Target: a volume per atom of 23.974 Å³ for Al4SbAs2P (Pmm2), within 0.010 Å³. Setting to vary: strain along [100] under uniaxial stress. Each value is calculated with PET-MAD-S 1.6 in UPET 0.3.1. The setting is limited to a fixed set. It can take 0, +0.8, +1.6 and +2.4 %, and nothing in between.

First run: 0 %. Result: 23.785 Å³.

So far the value is too low. Physics helps here: stretching a crystal usually gives it more volume. The next run therefore uses +1.6 % and gives 23.975 Å³.

Close enough. The search stops after two runs.

Interpolated between runs: 23.974 Å³ at about +1.592 %.